Screening crystals of space group P3m1 that contain sulfur by density of states near the Fermi level

There are 10 crystals of space group P3m1 that contain sulfur to choose from, and the one wanted has a density of states near the Fermi level of 0.419 states/eV per atom, to within 0.020 states/eV per atom. Its density of states near the Fermi level is found by calculations with PBE in VASP, done for one candidate after another. The crystal structures used here had been relaxed beforehand with a different method, PBE+D3(BJ). The table below lists the known mean atomic mass for each of the candidates.

| candidate | mean atomic mass (u) |
|---|---|
| VMoSeS3 | 53.67 |
| ReMoSe2S2 | 84.04 |
| PtReSe2S2 | 100.56 |
| VWSeS3 | 68.32 |
| VReSeS3 | 68.72 |
| TaReSe2S2 | 98.20 |
| NbMoSeS3 | 60.67 |
| ReMoSeS3 | 76.22 |
| VSnSeS3 | 57.47 |
| ReWSe2S2 | 98.69 |

Previous results for crystals of space group P3m1 that contain sulfur indicate that the density of states near the Fermi level is mostly higher where the mean atomic mass is higher. This relation guided the search.

The first candidate is ReMoSe2S2, and its density of states near the Fermi level comes out as 0.482 states/eV per atom. Since the result is above the target, a crystal with a lower mean atomic mass is chosen next. This is ReMoSeS3, whose mean atomic mass is 76.22 u, and it gives 0.408 states/eV per atom. This is within the tolerance of the target, so this crystal is the one that was looked for.